### Finding the strain along [0001] under uniaxial stress at which Ga3AlAs4 (P3m1) reaches a wanted uniaxial stress

For Ga3AlAs4 (P3m1), we ask which strain along [0001] under uniaxial stress gives a uniaxial stress of 0.9 GPa, with a tolerance of 0.2 GPa, and answer it with MACE-MPA-0+D3(BJ) runs in MACE. Runs can be performed at -1.5, -0.75, +0.75 and +1.5 %, but not at any intermediate setting.

A first run at +1.5 % gives 2.1 GPa. Given that more stretching needs more tensile stress, we step from a result that is too high to -0.75 %. There we find -1.1 GPa. The last two runs suggest, on a straight line, a setting of about +0.66 %. We use +0.75 % and get 1.0 GPa. The result falls within the tolerance, and no further runs are needed.